This search targets a mean nearest-neighbour distance of 2.6841 Å (within 0.0010 Å) for Ti2RuMo2 (I4/mmm), varying the strain along [100] under uniaxial stress. All runs use MACE-MPA-0 in MACE. Runs can be performed at -2.4, -1.2, 0, +1.2 and +2.4 %, but not at any intermediate setting.

Our first run is at -2.4 % and gives 2.6631 Å. Because stretching a crystal usually moves its atoms apart, a value that is too low points toward 0 %. That run gives 2.6729 Å. Drawing a straight line through the latest two points puts the target near +2.7 %. At +2.4 %, the closest setting, the result is 2.6836 Å. This lies within the tolerance, which completes the search.